Task: tune the share of Mo replaced by Ta until MoN (WC type) has a density of 9.0 g/cm³, within 0.3 g/cm³. All runs are r2SCAN in GPAW 26.7.0. The available settings are limited to 0, 33.3, 66.7 and 100 %, and the answer must be sought among these.

Run 1 at 66.7 % gives 13.1 g/cm³. Too high so far. To see which direction helps, a second run at 33.3 %: 11.1 g/cm³.

Still not there, though the direction is right. At 0 % we get 9.1 g/cm³. That is within the tolerance, so the search stops here after three runs.